Which of 12 crystals of space group I4/mmm has a volume per atom of 16.23 Å³, within 0.30 Å³? The volume per atom is calculated with SevenNet-0 in SevenNet, one candidate at a time.

The following table gives the known mean atomic mass of each candidate.

| candidate | mean atomic mass (u) |
|---|---|
| HgPb2F6 | 81.0 |
| MnAl4Ag | 45.1 |
| TiMn4Al8 | 37.2 |
| Zr2GeO6 | 39.0 |
| HfTi2N3 | 52.7 |
| CdPb2F6 | 71.2 |
| LaPd2P2 | 82.7 |
| Ga2Cu2Se3S | 66.9 |
| Ba3Sn2O7 | 63.5 |
| ZnPb2F6 | 66.0 |
| Ba3Y2O5F2 | 59.0 |
| YFe2Si2 | 51.4 |

The choice is guided by earlier results for crystals of space group I4/mmm: a higher mean atomic mass usually comes with a larger volume per atom.

HgPb2F6 is calculated first and gives 16.77 Å³.

Too high. Next is a crystal with a lower mean atomic mass: CdPb2F6, at 71.2 u. It gives 16.14 Å³.

This meets the target within the tolerance, so the search ends here with this crystal.